Finding the pressure that gives Zn (hcp) a wanted mean nearest-neighbour distance

Question: what pressure gives Zn (hcp) a mean nearest-neighbour distance of 2.53 Å, within 0.01 Å? Runs at several settings with r2SCAN in GPAW 26.7.0 answer it. Only the following settings can be run: 0, 4, 8 and 12 GPa.

At 0 GPa the result is 2.59 Å. So far the result is too high. From physics we know that pressure usually brings the atoms closer together. Following that, the next run is at 4 GPa, which gives 2.57 Å. A linear estimate through the two latest runs points to about 12.0 GPa. Taking the nearest setting, 12 GPa, we obtain 2.53 Å. That is close enough to the target 2.53 Å, and the search ends after three runs.